Among 10 crystals of space group C2/m, one was sought whose volume per atom came to 21.3 Å³, to within 0.8 Å³. The candidates were calculated one by one with PBE, using Quantum ESPRESSO 7.5. The values of the mean atomic mass, known in advance for each candidate, are collected below.

| candidate | mean atomic mass (u) |
|---|---|
| KPS3 | 33 |
| LaPb2PS6 | 78 |
| RbLaMn4As4 | 74 |
| Y2O3 | 45 |
| MnCrB8 | 19 |
| Pb4Te2SeS | 149 |
| Co3Ni2Si10 | 38 |
| Li3Co2SbO6 | 30 |
| NaPS3 | 30 |
| NbAlO4 | 31 |

Earlier results for crystals of space group C2/m had shown that those with a higher mean atomic mass mostly had a larger volume per atom, and this guided the choice.

1. The first crystal calculated was NbAlO4. Its volume per atom came out at 12.1 Å³.
2. The value lay below the target. The next candidate therefore had a higher mean atomic mass: RbLaMn4As4, with 74 u, which gave 21.4 Å³.

This crystal was therefore the one sought, and the search ended after two runs.